Which of 9 films that contain gadolinium has an electron affinity of 3.596 eV, within 0.100 eV? The electron affinity is calculated with PBEsol in the unnamed plane-wave code for one candidate at a time.

Earlier calculations give the band gap of each candidate, as listed below.

```
candidate	crystal structure	film	band gap (eV)
GdNbO4(101)	I4_1/a	4.7 Å	2.9
GdGaO3(001)	C2/m	17.3 Å	1.7
GdScO3(001)	Pnma	8.2 Å	2.9
Gd2SO2(0001)	–	12 Å, S at the surface	1.7
Gd2SeO2(0001)	–	12 Å, Se at the surface	0.7
GdGa2InO6(100)	–	13 Å, Gd at the surface	1.6
LaGdO3(11-20)	–	7 Å, La at the surface	2.5
Gd2O3(0001)	P-3m1	11.7 Å	3.0
LiGdSe2(11-20)	R-3m	6.1 Å	0.3
```

The choice of candidates rests on earlier results for films that contain gadolinium: in these, a larger band gap usually comes with a smaller electron affinity. The calculation for the first candidate, LiGdSe2(11-20), yields 3.913 eV. The result is too high. The next candidate therefore has a larger band gap: Gd2SeO2(0001), at 0.7 eV, which gives 5.532 eV. The result for Gd2SeO2(0001) moved away from the target, against the rule of thumb, so the band gap is not all that counts. The search goes on. Since the value is too high, GdGaO3(001) is chosen next for its larger band gap of 1.7 eV. It yields 3.631 eV. The value matches 3.596 eV within the tolerance, so this is the crystal sought.